At which biaxial strain in the (001) plane does the mean nearest-neighbour distance of Pd4Si3Ge (Pm) come to 2.468 Å, within 0.001 Å? To answer this, PET-OMat-S calculations are run in UPET at several settings. Calculations are possible at 0, +1.2, +2.4 and +3.6 %. Settings in between these values are not covered.

The first run, at +2.4 %, gives 2.477 Å. The next setting follows from the fact that stretching a crystal usually moves its atoms apart. Since the value so far is too high, the run is made at +1.2 %, and the result is 2.473 Å. From the last two runs, a linear estimate puts the target at about -0.3 %. The run is made at 0 %, the nearest available setting, and gives 2.468 Å. This result is within the tolerance, so the search ends here.